The question is which of 10 crystals of space group P3m1 that contain copper has a degree of spin polarisation near the Fermi level of 65.1 %, within 2.0 %. I calculate the degree of spin polarisation near the Fermi level for one candidate at a time with PBE in GPAW 26.7.0. Earlier calculations give the following volume per atom for the candidates.

```
candidate  volume per atom (Å³)
NiCu2Pt                   12.97
CuAgPtIr                  15.02
CoCuPd                    13.00
NaNiCuS2                  16.93
AlCo2Cu                   12.13
CoCuAgIr                  14.03
Fe2NiCu                   11.71
CdCu2O3                   13.28
CoCuSe2                   20.08
CoNiCu2                   11.47
```

In earlier results for crystals of space group P3m1 that contain copper, the ones with a larger volume per atom have mostly shown a lower degree of spin polarisation near the Fermi level. This guides which candidate I try next.

My first calculation is for AlCo2Cu. It gives 56.6 %.

Too low. The next candidate has a smaller volume per atom: CoNiCu2 (11.47 Å³). The result is 64.5 %.

This crystal is the one I was looking for, so the search ends here.